To find where the band gap of ZrGePb2O6 (Amm2) equals 3.60 eV within 0.02 eV, we vary the biaxial strain in the (100) plane and calculate each setting with HSE06 in the unnamed code. All crystal structures are relaxed beforehand with PBEsol. We compute this quantity only at -3.6, -2.4, -1.2 and 0 %.

At 0 %, the calculation yields 3.63 eV. The search starts at one end of the range, where the value turns out too high. The remaining settings all lie on one side, and the run with -1.2 % returns 3.59 eV. With this value inside the tolerance around the target of 3.60 eV, the search concludes. Between the runs, an interpolation gives exactly 3.60 eV at roughly -0.90 %.